Selection of a crystal with a prescribed change in volume per atom from point defects in crystals that contain sulfur

This entry documents a search among 8 point defects in crystals that contain sulfur for a change in volume per atom of 1.46 % (tolerance 0.09 %), evaluating candidates individually with PBE+D3(BJ) in the unnamed code.

Values of distance to the site's neighbours from earlier calculations are available for all candidates and are shown here.

```
candidate   crystal structure                                                               defect  mean distance to neighbours (Å)
PtSnSeS3                 P3m1  I-doped, −0.8% biaxial strain in the (0001) plane, cell of 24 atoms                            3.008
GaIn3Se2S2               P3m1                                           Br-doped, cell of 32 atoms                            2.857
HfNbSnS6                 P3m1                                           Se-doped, cell of 36 atoms                            2.641
Pt4TeSe6S                P3m1                                           Bi-doped, cell of 48 atoms                            2.733
NbWMo2S8                   Cm                                            P-doped, cell of 24 atoms                            2.433
TiSnSe2S2                P3m1                                           Ta-doped, cell of 24 atoms                            2.541
TiReMo2S8                Pmm2                                            N-doped, cell of 24 atoms                            1.978
WSeS                    P-6m2                                            P-doped, cell of 24 atoms                            2.397
```

The search draws on a tendency seen in earlier results for point defects in crystals that contain sulfur, where those with a larger distance to the site's neighbours mostly also have a larger change in volume per atom. Bi-doped Pt4TeSe6S is taken first. Its change in volume per atom comes out as 1.33 %. Since the result is below target, Br-doped GaIn3Se2S2 is chosen for its larger distance to the site's neighbours of 2.857 Å. It gives 1.47 %. The result is close enough to 1.46 %, so this is the crystal that was looked for. The search took two runs.